At which pressure the band gap of Si5SnC6 (P3m1) comes to 1.68 eV, within 0.01 eV, is settled here by calculations with HSE06@PBE in GPAW 26.7.0. Before these calculations, all structures were relaxed with PBEsol. Within this work, runs are possible at 0, 5, 10 and 15 GPa and at no other settings.

A first run is made at 0 GPa and gives 1.74 eV. A value that is too high at an end of the range leaves just one direction to go. So the search moves to 5 GPa. This run gives 1.68 eV. Since this result is close enough to the target of 1.68 eV, the search ends.